Screening crystals of space group Cm that contain nitrogen for a target value of density

The question here is which of 11 crystals of space group Cm that contain nitrogen has a density of 9.914 g/cm³, within 0.200 g/cm³. The density is calculated with PET-MAD-S 1.6 in UPET, for one candidate at a time.

The candidates are listed below together with their mean atomic mass, which is known already.

```
candidate,mean atomic mass (u)
YAl2N3,30.82
Ga2InN3,49.38
Al6GaAs6N,49.65
Nb3Mo5N8,54.41
HfNb2MoN4,64.53
YGa2N3,45.06
AlIn5N6,57.09
YAl3In4N8,46.32
B8PN7,13.47
GaAlN2,31.18
ScAl3N4,22.74
```

Previous calculations on crystals of space group Cm that contain nitrogen indicate that the density is mostly higher where the mean atomic mass is higher. This relation, limited to crystals of space group Cm that contain nitrogen, is used to choose the next candidate.

A first calculation, for GaAlN2, gives 4.750 g/cm³.

Being too low, this points towards a higher mean atomic mass. The candidate AlIn5N6, with a mean atomic mass of 57.09 u, gives 6.495 g/cm³.

This is too low, so a crystal with a higher mean atomic mass comes next: HfNb2MoN4, whose mean atomic mass is 64.53 u. It gives 10.046 g/cm³.

The value lies within the tolerance, so this is the crystal the search was meant to find.